The task is to find the biaxial strain in the (001) plane that gives Zr3HfO8 (P-4m2) a minimum direct gap of 4.75 eV within 0.01 eV. Each run is an r2SCAN calculation in VASP. We can run the calculations at -0.8, 0, +0.8 and +1.6 % and at no other setting.

I started at +0.8 %, which gives 4.63 eV. That is too low, and one run does not show which way to go, so the second run is at 0 %. It gives 4.69 eV. Linearly, the last two runs point to about -0.80 %. The nearest setting is -0.8 %, and the calculation there gives 4.75 eV. That is within the tolerance, so the search stops here.